# The volume per atom of HfS2 (CdI2 type) as a function of biaxial strain in the (0001) plane

We seek the biaxial strain in the (0001) plane that brings the volume per atom of HfS2 (CdI2 type) to 21.14 Å³. The tolerance is 0.07 Å³. Calculations use PET-OMat-S+D3(BJ) in UPET. Calculations are available only at -2, -1, 0, +1 and +2 %.

At 0 %, the result is 21.50 Å³.

So far the value is too high. The next setting is −1 %, chosen because stretching a crystal usually gives it more volume. It gives 21.15 Å³. The target is reached within the tolerance. In total, two runs were made.